**Using biaxial strain in the (100) plane to adjust the volume per atom of BaBiO3 (C2/m)**

Calculations with r2SCAN+D4 in VASP 6.6.1 are used to answer one question: at which biaxial strain in the (100) plane does BaBiO3 (C2/m) reach a volume per atom of 16.984 Å³, within 0.040 Å³? Runs can only be made at 0, +1, +2 and +3 %.

A first calculation at +3 % gives 17.229 Å³. Here the result is too high. Since stretching a crystal usually gives it more volume, we can tell where to look rather than guess. The next run uses +2 %, and it yields 16.989 Å³. That value is near enough to the target, so we stop after two runs.